### GaAs (zinc blende): volume per atom against share of Ga replaced by In

At which share of Ga replaced by In does GaAs (zinc blende) have a volume per atom of 24.7 Å³, within 0.3 Å³? To be answered by PBE calculations in CP2K. Runs are available only at 0, 25, 50, 75 and 100 %.

The first calculation, at 100 %, gives 29.9 Å³.

Result of the first run is above the target. That run already sat at the limit of the range, so the search can only move one way. 75 % gives 28.3 Å³.

From a linear fit to the last two runs, target near 19 %. Closest setting 25 % gives 25.4 Å³.

Still short of the target. Further on at 0 % gives 23.9 Å³.

No setting meets the tolerance. 0 % and 25 % are neighbouring settings and the target of 24.7 Å³ lies between their results, but neither is close enough. Closest: 25 %, at 25.4 Å³. Linear interpolation between the two reaches the target at about 13 %.

All runs described above, in the order they were made:

```
share replaced (%)  volume per atom (Å³)
100                                 29.9
75                                  28.3
25                                  25.4
0                                   23.9
```